The question here is at which number of layers the band gap of BN (P-6m2) reaches 5.176 eV, within 0.010 eV. Calculations with r2SCAN+rVV10 in VASP are used to answer it. Runs are possible at 1, 2, 3 and 4 layers and at no other setting.

The first run, at 2 layers, gives 5.071 eV.

The result is too low. To see which way to move, a second run is made at 3 layers, giving 4.997 eV.

That step was in the wrong direction. We turn around and run at 1 layer, which gives 5.176 eV.

The value falls within the tolerance of the target, which completes the search in three runs.